A defect formation energy of 2.1 eV, within 0.2 eV, is the target for a search among 12 point defects in crystals that contain gallium. Each candidate is calculated in turn with PBE in VASP.

Values of maximum shift of a host atom from earlier calculations are available for all candidates. They are given below.

```
candidate    crystal structure                                                                defect  max. shift of a host atom (Å)
GaInN2                    P3m1  Ga vacancy, −1% biaxial strain in the (0001) plane, cell of 35 atoms                           0.34
Ga3AlAs4                  P3m1                            Ga vacancy (site 1 of 3), cell of 31 atoms                           0.25
GaIn3N4                   P3m1                             N vacancy (site 2 of 4), cell of 31 atoms                           0.07
Al5Ga2                    R-3m                                     Ga interstitial, cell of 29 atoms                           1.27
AlGaIn2S6                   R3                     Ga-on-In antisite (site 2 of 2), cell of 30 atoms                           0.13
MnGa2O4                 spinel                                          Ga vacancy, cell of 27 atoms                           0.35
AlGaSe3                    R-3                                   Al-on-Ga antisite, cell of 30 atoms                           0.10
Ga4In2As3N3               P3m1                     As-on-In antisite (3-fold site), cell of 36 atoms                           0.18
AlGaAsN                    R3m                                   Al-on-Ga antisite, cell of 28 atoms                           0.04
ScAl2Ga3N6                  Cm                             N vacancy (site 1 of 6), cell of 35 atoms                           0.16
GaAl3N4                 Pmc2_1                                      H interstitial, cell of 33 atoms                           0.53
GaInAsN                    R3m                                   As-on-Ga antisite, cell of 28 atoms                           0.07
```

The choice is guided by earlier results for point defects in crystals that contain gallium, in which a larger maximum shift of a host atom mostly came with a higher defect formation energy.

The first candidate is the Ga vacancy in Ga3AlAs4, with a calculated defect formation energy of 3.1 eV.

As the last value lies above the target, the Al-on-Ga antisite in AlGaSe3, with a smaller maximum shift of a host atom of 0.10 Å, follows. It yields -0.9 eV.

A linear estimate from the last two results places the target at a maximum shift of a host atom near 0.21 Å. The closest remaining candidate is the As-on-In antisite in Ga4In2As3N3, at 0.18 Å, which yields 2.1 eV.

This result is close enough to 2.1 eV, and the crystal is taken as the one sought. In total, three runs were made.